# Dependence of the change in volume per atom of KCaZrTaO6 (F-43m) on pressure

Calculations with SevenNet-l3i5 in SevenNet 0.13.0 locate the pressure that brings the change in volume per atom of KCaZrTaO6 (F-43m) to −3.282 %, within 0.200 %. The runs are restricted to 2, 4, 6 and 8 GPa.

The first run, at 4 GPa, gives −2.248 %. This is too high, and the direction is not yet known, so a second run is made at 2 GPa, giving −1.156 %. A straight line through the last two runs reaches the target at about 5.9 GPa, and the nearest available setting, 6 GPa, gives −3.284 %. The target of −3.282 % is thus met within the tolerance.